**Lattice parameter a of AlNi (CsCl type) as a function of pressure**

Target: lattice parameter a of AlNi (CsCl type) equal to 2.8453 Å ± 0.0020 Å, varying the pressure. Method: PBEsol, run in VASP. Runs can be performed at 0, 2, 4 and 8 GPa, and at no other setting.

The search begins at 0 GPa, where the value obtained is 2.8626 Å. It is known that pressure usually shortens the lattice parameters. With the present value too high, the next run uses 4 GPa and gives 2.8417 Å. Bracket: 0 GPa to 4 GPa. Next run at 2 GPa: 2.8519 Å. None of the available settings gives a result within the tolerance of the target value. The results for 2 GPa and 4 GPa, which are neighbours, enclose 2.8453 Å. The closer one belongs to 4 GPa and amounts to 2.8417 Å. Linear interpolation places the target at about 3.3 GPa.